**Which share of Se replaced by S brings HgSe (zinc blende) to the target bulk modulus?**

The aim is to find the share of Se replaced by S at which HgSe (zinc blende) reaches a bulk modulus of 61.0 GPa, to within 0.4 GPa. We use LDA calculations, run in VASP. We can only run the calculation at 0, 25, 50, 75 and 100 %.

The starting point is 50 %, with a result of 61.9 GPa. The result is too high, and with just one run the direction is unclear. We therefore try 25 %, which gives 59.8 GPa. This one does not resolve. The target, 61.0 GPa, falls between the results for the neighbouring settings 25 % and 50 %, and both are outside the tolerance. 50 % is the closer of the two, giving 61.9 GPa. A straight-line estimate places the target at about 39 %.